We look for an elastic constant C33 of 317.6 GPa, within 10.0 GPa, among 10 crystals that contain lanthanum. Each candidate gets its own MACE-MPA-0 calculation in MACE 0.3.16.

The mean nearest-neighbour distance of every candidate has been calculated before. These values appear in the table.

| candidate | structure | mean nearest-neighbour distance (Å) |
|---|---|---|
| LaTiAl2O6 | P4/mmm | 1.9964 |
| LaTaSiGeO8 | I-4m2 | 1.8068 |
| LaInAu | P-62m | 3.0434 |
| LaNbC2 | P4/mmm | 2.4582 |
| LaYBe3As4 | P-6m2 | 2.3714 |
| LaCuPO | R-3m | 2.3673 |
| LaGa2BiO6 | P-3m1 | 2.0339 |
| YbLaAl2O6 | P-3m1 | 1.9593 |
| LaY2ScO6 | R3 | 2.1968 |
| LaPbB12 | P4/mmm | 1.8898 |

Earlier work on crystals that contain lanthanum links mean nearest-neighbour distance to elastic constant C33. A larger mean nearest-neighbour distance mostly comes with a lower elastic constant C33. The choice of candidates follows this.

LaY2ScO6 is calculated first and gives 164.2 GPa. The result is below the target, so we pick a crystal with a smaller mean nearest-neighbour distance. This is LaPbB12, with 1.8898 Å. It yields 380.4 GPa. The last two results, joined by a straight line, suggest a mean nearest-neighbour distance of about 1.9790 Å. Next is LaTiAl2O6, whose mean nearest-neighbour distance of 1.9964 Å comes nearest. It gives 323.6 GPa. This is within the tolerance. The search is complete.